Problem: at which strain along [100] under uniaxial stress does the minimum direct gap of ScAl2GaN4 (P4mm) reach 0.69 eV, within 0.01 eV? Calculations with PBEsol in GPAW answer this. All structures come from an earlier relaxation with PBE, a different method. At settings other than -3, -2, -1 and 0 %, no runs are possible.

At 0 %, the first run gives 0.71 eV. At the outermost setting the value was already too high. The remaining settings therefore all lie on one side, and −2 % comes next, giving 0.59 eV. With the target between the results at −2 % and 0 %, a setting in between, −1 %, gives 0.65 eV. The target of 0.69 eV lies between the results for −1 % and 0 %, which are neighbouring settings, but neither result is within the tolerance. The closest is 0 %, with 0.71 eV. A straight line between the two results reaches the target at about −0.3 %.